**Target change in volume per atom for TaNbO5 (I4mm): search over pressure**

The question for TaNbO5 (I4mm) is which pressure gives a change in volume per atom of -5.501 % within 0.200 %. Runs with PET-OMat-S in UPET settle it. Only the settings 2, 4, 6 and 8 GPa can be computed, and the search is restricted to them.

At 4 GPa, the first result is -2.879 %. Too high, but a single run does not tell us the direction. At 2 GPa the result is -1.462 %.

Drawing a straight line through the last two points gives about 7.7 GPa. The nearest setting we can use, 8 GPa, yields -5.606 %. With this, the target is met and the search is complete.